Finding the biaxial strain in the (010) plane that gives AlGaSbP (Pmm2) a desired maximum zone-centre phonon frequency without LO shift

We want to find the biaxial strain in the (010) plane at which AlGaSbP (Pmm2) has a maximum zone-centre phonon frequency without LO shift of 409.0 cm⁻¹, to within 1.0 cm⁻¹, using PET-OMat-S+D3(BJ) calculations in UPET. Calculations are available only at the following settings: -2, -1, 0, +1 and +2 %.

At 0 %, the first run gives 404.3 cm⁻¹.

The value is below the target, but a single run does not show the direction, so we try +1 % next and obtain 399.4 cm⁻¹.

The last two runs, joined by a straight line, suggest about -1.0 %. We therefore try -1 %, the nearest available setting, which gives 409.5 cm⁻¹.

The result lies within the tolerance of the target value, so no further runs are needed.

It is useful to see these runs side by side, so the table below repeats each of them in the order in which it was made.

```
strain (%),"max. phonon at Γ, no LO shift (cm⁻¹)"
0,404.3
1,399.4
-1,409.5
```